At what pressure does the minimum direct gap of BaLiLaTeO6 (F-43m) reach 5.814 eV, within 0.010 eV? To be settled by HSE06@PBE calculations in GPAW 26.7.0. Geometries: taken from a prior relaxation with r2SCAN. Only 0, 4, 8 and 16 GPa can be run, and nothing else is available.

Began at 16 GPa and got 5.914 eV. An end setting was used first and its value is too high. Only one side is left to search, and 8 GPa comes next, with 5.817 eV. Inside the tolerance, so search finished. Total: two runs.